# Which value of the biaxial strain in the (001) plane brings GaB5P6 (Cm) to the wanted mean nearest-neighbour distance

I wanted to find the biaxial strain in the (001) plane at which GaB5P6 (Cm) has a mean nearest-neighbour distance of 2.0226 Å (tolerance 0.0010 Å), so I ran tblite with GFN1-xTB at several settings. The settings available to me are -0.75, 0, +0.75 and +1.5 %, and nothing in between.

My first run, at +0.75 %, gave 2.0296 Å.

The value so far was too high. Since stretching a crystal usually moves its atoms apart, I knew which side to go to, and the next run at 0 % gave 2.0227 Å. Close enough to the target, so I stopped here.